# What strain along [100] under uniaxial stress gives Zn2CdSeS2 (I-4m2) the mean nearest-neighbour distance we want?

We want the strain along [100] under uniaxial stress at which Zn2CdSeS2 (I-4m2) has a mean nearest-neighbour distance of 2.3836 Å, to within 0.0005 Å, and we find it with PBEsol calculations in VASP 6.6.1. The choice is limited to the settings that can actually be calculated, namely -1, 0, +1 and +2 %.

At +2 %, the first calculation comes out at 2.3930 Å. Physics gives a clear hint here, since stretching a crystal usually moves its atoms apart. As the value so far is too high, the next step is +1 %, which yields 2.3901 Å.

The linear estimate from the last two runs is about -1.2 %. The nearest setting to that is -1 %, and the run there gives 2.3836 Å. That is within the tolerance, so the search ends here after three runs.